Finding a target net spin moment per atom among crystals that contain gallium

This search goes through 9 crystals that contain gallium to find one with a net spin moment per atom of 0.567 μB within 0.030 μB. Candidates are calculated one by one using LDA in Quantum ESPRESSO. Before running these calculations, we relaxed all structures with PBEsol.

We start from the density of states near the Fermi level of each candidate, which earlier calculations provide. The table shows the values.

```
candidate  structure  DOS within 0.2 eV of the Fermi level (states/eV per atom)
GaCo2NiN      P4/mmm                                                        0.8
La2MnGa6       Fm-3m                                                        0.4
MnGa2SiO6      P-6m2                                                        0.2
GaFe2Au      Heusler                                                        1.0
GaFe           P2_13                                                        0.9
Mn2GaNiN      P4/mmm                                                        0.6
V2AlGaO6          R3                                                        0.6
GaFe2Co      Heusler                                                        1.2
GaFe3C         Pm-3m                                                        1.0
```

For crystals that contain gallium, earlier results suggest that the density of states near the Fermi level and the net spin moment per atom rise together: a higher density of states near the Fermi level mostly means a larger net spin moment per atom. The choice of candidate follows this rule.

The first candidate is GaFe, and its net spin moment per atom comes out as 0.871 μB. That is too high, so we move to a crystal with a lower density of states near the Fermi level: Mn2GaNiN, at 0.6 states/eV per atom. It gives 0.586 μB. This crystal meets the target of 0.567 μB within the tolerance, so we stop after two runs.